Finding the biaxial strain in the (111) plane at which the product of resistivity and mean free path of Ti (fcc) is 5.72 ×10⁻¹⁶ Ω m², within 0.01 ×10⁻¹⁶ Ω m², took several PBE calculations in SIESTA 5.4.2, which I describe below. The settings open to us are -0.8, 0, +0.8 and +1.6 %, and no other values can be run.

The first setting was -0.8 %, with a result of 5.43 ×10⁻¹⁶ Ω m². With the first run at the very end of the range and its value too low, there was just one direction left to go. +0.8 % came next and gave 5.60 ×10⁻¹⁶ Ω m².

A linear estimate from the last two runs gives roughly +1.93 %, and since +1.6 % is the nearest available setting, I ran that and obtained 5.72 ×10⁻¹⁶ Ω m². Since this lies within the tolerance, the search was complete after three runs.